Finding the biaxial strain in the (110) plane that gives WO3 (ReO3 type) a chosen minimum direct gap

For WO3 (ReO3 type), the biaxial strain in the (110) plane is to be found at which the minimum direct gap comes to 1.470 eV ± 0.010 eV. Each setting is calculated with PBEsol in SIESTA. The possible settings for a run are limited to -3, -2, -1 and 0 %, so the answer has to be found among these values.

At 0 %, the starting point, the calculation gives 1.533 eV. The value obtained at the extreme setting used first is too high. This leaves only the settings on one side to be examined, beginning with −1 %, for which the calculation gives 1.475 eV. The deviation from the target is now within the tolerance. The search therefore ends after two runs.